This record addresses the following question: which of 12 crystals that contain lithium has a formation energy of −0.625 eV/atom, within 0.070 eV/atom? The formation energy is calculated for one candidate at a time with PBEsol+D3 in SIESTA 5.4.2. Earlier calculations give the following values of mean nearest-neighbour distance for the candidates.

| candidate | mean nearest-neighbour distance (Å) |
|---|---|
| Na2Li2I2O (I4/mmm) | 2.280 |
| LiAsBr4 (C2/m) | 2.660 |
| Li2Se (antifluorite) | 2.552 |
| Li4NF (I4_1/a) | 1.913 |
| CsLiSO4 (P6_3) | 1.788 |
| LiBiO3 (R-3c) | 1.943 |
| KLiBi2O6 (R32) | 2.162 |
| BaLi2MgAsPO8 (P3) | 1.798 |
| LiInO2 (R-3m) | 2.207 |
| LiHgAs (half-Heusler) | 2.696 |
| BaLi2MgAs2O8 (P-3) | 1.860 |
| LiZnAs (half-Heusler) | 2.522 |

The choice of candidate is guided by earlier results for crystals that contain lithium: where the mean nearest-neighbour distance is larger, the formation energy is mostly higher as well.

BaLi2MgAs2O8 is taken first. Its formation energy comes out as −2.142 eV/atom. This result is too low. A crystal with a larger mean nearest-neighbour distance is therefore next. This is LiAsBr4, with a mean nearest-neighbour distance of 2.660 Å. It gives −1.173 eV/atom. Too low, so the search moves to a larger mean nearest-neighbour distance. LiHgAs, with 2.696 Å, gives −0.388 eV/atom. The search ended without a match. Taken together, the results so far and the search rule place the wanted crystal at a mean nearest-neighbour distance between 2.660 Å and 2.696 Å, but none of the untried candidates falls in that range. The closest result was that of LiHgAs, at −0.388 eV/atom.